Using UPET with PET-OMat-S, we go through 12 crystals that contain titanium, one at a time, to find a bulk modulus of 122.6 GPa within 5.0 GPa.

Earlier calculations give the volume per atom of each candidate, listed below.

```
candidate             volume per atom (Å³)
TiTa4Al18W (Cmmm)                    15.82
Ti5CN4 (C2/m)                         9.73
ZrHfTiN3 (I4mm)                      11.29
TiAlCu (I4mm)                        14.55
Ti2TaNbSi2Ge2 (Pmm2)                 16.01
BaHfTi2O6 (P4/mmm)                   12.20
Ti2CoNiSi2 (Pmn2_1)                  13.11
TiVSi2Ge2 (F222)                     14.46
Ti2TaAl8W (Imm2)                     15.77
TiBeCo2 (Heusler)                    10.88
TiTaVB3 (Imm2)                       11.19
Ti4CoNiRh2 (P4/mmm)                  14.29
```

For crystals that contain titanium, earlier results suggest a simple guide: a larger volume per atom usually comes with a lower bulk modulus. For TiVSi2Ge2, the first candidate, we obtain 140.3 GPa. That is too high, so the next candidate should have a larger volume per atom: Ti2TaAl8W, with 15.77 Å³. It gives 122.0 GPa. That matches the target of 122.6 GPa, so this is the crystal we were looking for, found after two runs.